# Among films with (110) faces: a crystal with a specified ionisation energy

Target: an ionisation energy of 5.28 eV, within 0.20 eV, among 10 films with (110) faces. Each candidate is calculated in turn using HSE06 in the unnamed plane-wave code. Structures come from an earlier relaxation with r2SCAN.

Below is the band gap of each candidate, taken from earlier calculations.

| candidate | crystal structure | film | band gap (eV) |
|---|---|---|---|
| Hf2InPt2Sb(110) | I-42d | 4.5 Å | 0.289 |
| TiNiGe(110) | half-Heusler | 11.9 Å | 0.538 |
| LaNiBi(110) | half-Heusler | 11.7 Å | 0.420 |
| Li2VO2F(110) | C2/m | 7.9 Å | 1.839 |
| TaCrO4(110) | I4_1md | 9.3 Å | 3.593 |
| Ba2FeBiO6(110) | Fm-3m | 8.7 Å | 1.805 |
| BiAsSe(110) | Pnma | 3.5 Å | 0.850 |
| Ti2GaPt2Sb(110) | I-42d | 10.7 Å | 0.232 |
| Mg2Ge(110) | antifluorite | 6.7 Å | 0.193 |
| HfO2(110) | P4_2/mnm | 6.9 Å | 5.586 |

Earlier results for films with (110) faces show that those with a larger band gap mostly have a higher ionisation energy, which guides the choice.

The first candidate is TaCrO4(110), with an ionisation energy of 8.09 eV.

Above target. Next is BiAsSe(110), whose band gap is smaller, at 0.850 eV. It returns 5.38 eV.

The result is close enough to the target, and the search among crystals stops here.